The density of crystals that contain carbon and selection of a candidate with the target value

The aim was to find which of 12 crystals that contain carbon has a density of 2.754 g/cm³ to within 0.020 g/cm³. Candidates were calculated one after another with LAMMPS at the Tersoff level.

The following table gives the known mean atomic mass for each candidate.

| candidate | structure | mean atomic mass (u) |
|---|---|---|
| Si7C5 | P3m1 | 21 |
| Si7C | P-43m | 26 |
| Si5C3 | P3m1 | 22 |
| Si7C | R3m | 26 |
| Si3C | Fmm2 | 24 |
| SiC7 | P-43m | 14 |
| Si6C | R3m | 26 |
| Si2C | C2/m | 23 |
| SiC | Amm2 | 20 |
| Si9C | I-4 | 26 |
| Si7C | R3 | 26 |
| SiC3 | Cm | 16 |

The choice of the next candidate was based on earlier results for crystals that contain carbon, according to which a higher mean atomic mass is mostly accompanied by a lower density.

A value of 2.553 g/cm³ was obtained for the first candidate, Si7C (P-43m). As the value was too low, Si2C was taken next because of its lower mean atomic mass of 23 u. A value of 2.952 g/cm³ was obtained. Fitting a straight line to the last two results pointed to a mean atomic mass of about 24 u. Next was Si3C (Fmm2), with 24 u, the nearest available. Result: 2.570 g/cm³. The search did not yield the wanted crystal. According to the rule followed and the results collected, its mean atomic mass should lie between 23 u and 24 u. No candidate that remains untried has a mean atomic mass in this interval. The closest result was obtained for Si3C (Fmm2), for which 2.570 g/cm³ was computed.